We want to find the strain along [001] under uniaxial stress at which Li2CdSiS4 (I-4) has a minimum direct gap of 3.42 eV, within 0.01 eV. The runs are done with PBE+D3(BJ) in Quantum ESPRESSO 7.5. Keep in mind that calculations are available only at -3, -2, -1 and 0 %, so the answer has to be one of these settings.

We start at −2 % and obtain 3.48 eV. Too high. To learn which direction helps, we make a second run at −3 % and obtain 3.50 eV. We moved away from the target, so the next run is at −1 %, in the opposite direction. It gives 3.45 eV. The linear estimate through the last two runs is about +0.2 %. At 0 %, the nearest setting available, the result is 3.42 eV. That is within the tolerance, which ends the search after four runs.